Here the goal is an electron affinity of 1.15 eV, to within 0.10 eV, and the candidates are 14 films with (010) faces. Using revTPSS in VASP 6.6.1, we calculate them one at a time. These calculations start from structures that had already been relaxed with another method, r2SCAN.

From previous calculations, the candidates have these values of band gap:

| candidate | crystal structure | film | band gap (eV) |
|---|---|---|---|
| Al2GaAs2P(010) | Imm2 | 11.9 Å | 1.12 |
| Al2InSb2As(010) | Cm | 8.7 Å | 0.94 |
| KClO3(010) | P2_1/m | 8.4 Å | 5.51 |
| PbTe(010) | NiAs type | 11.6 Å | 0.46 |
| ZrHfO4(010) | Pc | 5.2 Å | 4.20 |
| Y2Si2O7(010) | P2_1/c | 16.2 Å | 4.46 |
| Sr2PdO3(010) | Immm | 8.0 Å | 0.23 |
| Mg3SnPb2Se6(010) | C2/m | 18.5 Å | 0.49 |
| PbSO3(010) | P2_1/m | 8.0 Å | 2.73 |
| Cd3Se2S(010) | Cmc2_1 | 11.0 Å | 1.43 |
| V2O5(010) | Pmmn | 17.5 Å | 1.07 |
| PbF2(010) | Pnma | 7.7 Å | 4.56 |
| Sc3AlInN5(010) | Imm2 | 4.5 Å | 1.20 |
| In3Sb2As(010) | Imm2 | 13.5 Å | 0.41 |

Past results for films with (010) faces point the way, since a larger band gap in these crystals has mostly come with a smaller electron affinity.

The first candidate is Sr2PdO3(010), with an electron affinity of 2.98 eV. The value lies above the target. A crystal with a larger band gap should help, so PbSO3(010) (2.73 eV) is next, giving 3.25 eV. Contrary to the rule of thumb, PbSO3(010) takes us further from the target. The band gap is clearly not the whole story, but the search continues. Since the value was above the target, PbF2(010) was tried next, with a larger band gap of 4.56 eV. The result was 1.96 eV. The result is above the target, so we turn to a crystal with a larger band gap, namely KClO3(010) (5.51 eV), which gives 1.12 eV. This is the crystal we were looking for.